We want to find the biaxial strain in the (100) plane that brings the volume per atom of Cu2CN2 (I4/mmm) to 12.12 Å³, give or take 0.01 Å³, using r2SCAN in VASP 6.6.1. Runs can be done at -2.25, -1.5, -0.75 and 0 %, but not at any setting in between or beyond.

A first calculation at 0 % yields 12.19 Å³. So far the value is too high. Since stretching a crystal usually gives it more volume, the next setting to try is −0.75 %, which gives 12.13 Å³. This result is close enough, so no further runs are needed.